**On the choice of share of Lu replaced by Sc for a specified lattice parameter c in LuMg (CsCl type)**

For LuMg (CsCl type), the share of Lu replaced by Sc is sought at which the lattice parameter c equals 6.32 Å within a tolerance of 0.01 Å. The calculations use PBEsol in VASP 6.6.1. At settings other than 0, 33.3, 66.7 and 100 %, no runs could be done.

The first run, at 0 %, gives 6.38 Å. The value from the first run is too high, and that run used the extreme setting. Accordingly, the search continues on the one remaining side with 66.7 %, which gives 6.25 Å. A straight line fitted through the two latest points meets the target near 31 %. The closest setting available, 33.3 %, yields 6.32 Å. With 6.32 Å at 33.3 %, the target of 6.32 Å is met.